This search sought the strain along [110] under uniaxial stress giving Sc3AlN4 (P4/mmm) a uniaxial stress of 5.771 GPa, within 0.700 GPa. All runs used PBEsol with Quantum ESPRESSO 7.5. Runs were possible only at -2.4, -1.2, +1.2 and +2.4 %.

The search started at -1.2 %, which gave -4.658 GPa. The last value came out too low. As more stretching needs more tensile stress, the appropriate side was clear, and +2.4 % produced 7.640 GPa. The target lay between the results at -1.2 % and +2.4 %, so the next run was at +1.2 %, between them. It gave 4.087 GPa. The target, 5.771 GPa, was bracketed by +1.2 % and +2.4 % but not reached within the tolerance by either. Of the two, +1.2 % was closer and gave 4.087 GPa. On a straight line between the results, the target fell at about +1.8 %.